Here the task is to find, among 11 crystals with the antifluorite structure, a crystal whose bulk modulus is 164.04 GPa, with a tolerance of 5.00 GPa. Each candidate is calculated separately with SevenNet-0, running SevenNet. The table below lists the formation energy of every candidate, taken from earlier calculations.

```
candidate  formation energy (eV/atom)
Mg2Sb                          −0.250
Pd2Si                          −0.659
Al2Ni                          −0.523
Hf2Co                          −0.116
Co2P                           −0.573
Mg2Sn                          −0.185
Mg2Si                          −0.108
Al2Cu                          −0.198
Mg2Ge                          −0.279
Mg2Pb                          −0.051
In2Cd                           0.003
```

For crystals with the antifluorite structure, I know from earlier results that the bulk modulus mostly falls as the formation energy rises. Where I need a lower bulk modulus, I pick a candidate whose formation energy is higher.

1. To begin, I calculate Mg2Pb and obtain a bulk modulus of 32.38 GPa.
2. Since the value lies below the target, I choose a crystal with a lower formation energy. This is Al2Ni (−0.523 eV/atom), which gives 126.71 GPa.
3. That is too low, so I turn to a crystal with a lower formation energy: Pd2Si, at −0.659 eV/atom. It gives 164.40 GPa.

This is close enough to the target of 164.04 GPa, so I stop here with this crystal after three runs.